**Data on crystals that contain cadmium: selection by volume per atom**

A crystal with a volume per atom of 14.851 Å³, to within 0.800 Å³, is to be found among 10 crystals that contain cadmium. Each candidate is calculated in turn with PBEsol in VASP.

For all candidates, the mean atomic mass is known beforehand. The values are listed below.

| candidate | structure | mean atomic mass (u) |
|---|---|---|
| BaCd2Sb2 | P-3m1 | 121 |
| Mg8ZnCdO10 | C2/m | 27 |
| MgCd2Te3 | I-4m2 | 105 |
| Ga3Cd5 | Pmmm | 96 |
| AlCd2AgSe4 | I-42m | 84 |
| Li2Cd2SbN | R3m | 62 |
| Li2CdPd | Heusler | 58 |
| TiCdAg2O4 | P-3m1 | 55 |
| NaCdSb | P4/nmm | 86 |
| Mg2Zn5CdO8 | Pm | 38 |

Earlier results for crystals that contain cadmium show that those with a higher mean atomic mass mostly have a larger volume per atom. This was used to guide the choice of candidates.

1. The calculation for the first candidate, AlCd2AgSe4, yields 26.134 Å³.
2. A crystal with a lower mean atomic mass is required, as the last value is too high. Mg2Zn5CdO8, whose mean atomic mass is 38 u, yields 12.344 Å³.
3. The straight line through the two latest results indicates a mean atomic mass of about 46 u. Among those left, TiCdAg2O4, at 55 u, is nearest. It yields 13.443 Å³.
4. With the result too low, Li2CdPd is taken next, as its mean atomic mass of 58 u is higher. It gives 14.589 Å³.

The target 14.851 Å³ is thereby met, so this crystal was taken as the one looked for.